## On the pressure required for a specified lattice parameter c in Zr2Pb2N3F3 (Pmmm)

For Zr2Pb2N3F3 (Pmmm), the pressure is to be found at which the lattice parameter c equals 8.67 Å within 0.01 Å. To this end, a series of calculations is performed in the unnamed plane-wave code with PBE. Runs were possible at 0, 5, 10 and 15 GPa only, and the discussion below is confined to these settings.

The search begins at 0 GPa, where the result is 8.77 Å.

At 10 GPa, the calculation gives 8.58 Å. This setting was selected because the preceding value was too high and because pressure usually shortens the lattice parameters.

From the last two runs, a linear estimate gives about 5.3 GPa. Of the available settings, 5 GPa lies closest, and it yields 8.66 Å.

This is sufficiently close to the target value of 8.67 Å, and the search ends here.

All calculations discussed in this section are summarised below in chronological order.

| pressure (GPa) | c (Å) |
|---|---|
| 0 | 8.77 |
| 10 | 8.58 |
| 5 | 8.66 |